Finding the share of Se replaced by Te at which ZrSe2 (single layer) reaches a target lattice parameter b

Which share of Se replaced by Te gives ZrSe2 (single layer) a lattice parameter b of 6.93 Å? We accept results within 0.02 Å. The calculations use MACE 0.3.16 with MACE-MPA-0. The choice is limited to 0, 25, 50, 75 and 100 %. A run at a setting in between is not possible.

We begin with 0 % and obtain 6.64 Å.

The first setting lies at the end of the range. Its value is too low. So the search continues on the one side that is left, with 25 %. This gives 6.72 Å.

We draw a straight line through the last two results. It meets the target near 91 %. We run at 100 %, the closest setting, and get 6.96 Å.

Since the target falls between the results at 25 % and 100 %, we go to 75 %. There we obtain 6.88 Å.

The search ends without a match. The settings 75 % and 100 % are next to each other, and 6.93 Å lies between their results. Both miss the tolerance. 100 % comes closest, at 6.96 Å. Linear interpolation between the two gives about 91 %.

The following table collects the runs described above. The first run made is at the top.

\begin{tabular}{lr}
\hline
share replaced (\%) & b (Å) \\
\hline
0 & 6.64 \\
25 & 6.72 \\
100 & 6.96 \\
75 & 6.88 \\
\hline
\end{tabular}